We want the pressure at which K2ZrZnO4 (F-43m) has a lattice parameter a of 8.862 Å, within 0.010 Å. To find it, runs are made with PET-MAD-S 1.6 in UPET 0.3.1. Calculations can be run only at the following settings: 0, 1.5, 3 and 6 GPa.

Starting at 6 GPa, we obtain 8.639 Å. As things stand the result is too low. We know that pressure usually shortens the lattice parameters, and this points towards 3 GPa. That setting gives 8.742 Å. A linear estimate from the last two runs puts the target at roughly -0.5 GPa. We therefore run at 0 GPa, the closest available setting, and obtain 8.864 Å. That is close enough to the target to count, and the search ends here.